Calculations with PBE in SIESTA are used to determine the biaxial strain in the (0001) plane at which K4NaCl5 (R-3m) has a mean nearest-neighbour distance of 3.1411 Å, to within 0.0020 Å. It should be kept in mind that the calculations were restricted to -1.2, 0, +1.2 and +2.4 %.

The first run, at +1.2 %, gives 3.1263 Å. The current value is too low, and the physics offers a clear guide here: stretching a crystal usually moves its atoms apart. Following this, the search turns to +2.4 %, where the value is 3.1406 Å. With the result now inside the tolerance, the search ends. It required two runs in all.